The goal is the biaxial strain in the (001) plane that brings the band gap of SnO2 (rutile) to 2.443 eV, with a tolerance of 0.008 eV. The runs use HSE06@PBE in GPAW. The crystal structures come from a prior relaxation with PBE. The available runs cover -1.5, -1, -0.5 and 0 % and no other settings.

A first run at −1.5 % returns 2.499 eV.

The first run uses a setting at the end of the available range and gives a value that is too high. Only settings on one side remain, so the next run uses −1 %, which gives 2.447 eV.

This value falls within the tolerance, and the search concludes.